Which biaxial strain in the (001) plane gives Au6PdPt (P4/mmm) a density of 17.64 g/cm³, to within 0.02 g/cm³? We find out by calculating with MACE-MPA-0 in MACE. The runs are limited to -2.4, -1.2, 0, +1.2 and +2.4 %, and nothing in between.

At 0 %, our first calculation gives 17.72 g/cm³. Right now we are too high. Here the physics helps: stretching a crystal usually lowers its density. That points us to +1.2 %, which gives 17.63 g/cm³. Close enough: the result sits within the tolerance, so the search ends here.